Zn3Al2Si3N8 (Pm): finding the right share of Zn replaced by Mg for a target volume per atom

Looking for the share of Zn replaced by Mg that puts the volume per atom of Zn3Al2Si3N8 (Pm) at 10.147 Å³ to within 0.020 Å³, using LDA calculations in CP2K. The available settings are limited to 0, 33.3, 66.7 and 100 %, and the answer must be sought among these.

First run at 0 %: 10.095 Å³.

First run was at the edge of the available settings, and the value fell short. That leaves only settings on one side to try. Running 33.3 % next: 10.192 Å³. Between 0 % and 33.3 %, which sit next to each other among the available settings, the result passes through 10.147 Å³, but neither run lands within the tolerance. We keep 33.3 % as the closest, at 10.192 Å³. Drawing a straight line between the two gives about 18 % for the target.